The task is to find the share of Rh replaced by Co at which Rh (fcc) has a density of 11.51 g/cm³. A deviation of 0.20 g/cm³ is allowed. Each run is a calculation with SevenNet-0, done in SevenNet. Only the following settings can be computed: 0, 25, 50, 75 and 100 %.

The first run is at 50 %. It gives 10.69 g/cm³. This is too low. One run does not show which way to go. So a second run is made at 0 %. It gives 11.99 g/cm³. Draw a straight line through the last two results. It meets the target near 18 %. We run at 25 %, the closest setting. The result is 11.39 g/cm³. The run at 25 % gives 11.39 g/cm³, within the tolerance. The answer is 25 %, found after three runs.